**Finding a crystal with a chosen minimum direct gap among crystals that contain zinc**

Our task is to find, among 12 crystals that contain zinc, a crystal whose minimum direct gap is 2.50 eV, within 0.09 eV. We use PBEsol in SIESTA and calculate one candidate after another. Before these calculations, the crystal structures had been relaxed with a different method, PBE. Here is the mean atomic mass of each candidate, which is already known:

\begin{tabular}{lrr}
\hline
candidate & structure & mean atomic mass (u) \\
\hline
Zn2As2O7 & C2/m & 35.69 \\
Sc2Zn2O5 & P6\_3/mmc & 33.41 \\
MgZnO2 & Pmc2\_1 & 30.42 \\
Zn2Ga2CdO6 & R3m & 43.51 \\
MgZn3SnO6 & R3m & 39.56 \\
ZnSiO3 & R32 & 28.29 \\
Zn2In2CdO6 & R3m & 51.71 \\
Mg3Zn4CdO8 & Pm & 35.93 \\
ZnCdSeS & P3m1 & 72.21 \\
V2Zn2O7 & C2/m & 31.33 \\
ZnAlInO4 & R3m & 38.74 \\
Ba3ZnP2S & P4/mmm & 81.63 \\
\hline
\end{tabular}

We can use a trend seen in earlier results for crystals that contain zinc. Those with a higher mean atomic mass mostly have a smaller minimum direct gap, which tells us where to look. We start with MgZn3SnO6. Its minimum direct gap comes out as 0.25 eV. Since the result is too low, the next candidate should have a lower mean atomic mass. We take ZnSiO3 (28.29 u) and get 3.50 eV. A linear estimate based on the last two results points to a mean atomic mass of about 31.76 u. We pick V2Zn2O7, whose mean atomic mass of 31.33 u is nearest among the remaining crystals, and get 2.55 eV. This is close enough to 2.50 eV: V2Zn2O7 gives 2.55 eV. In total, we made three runs.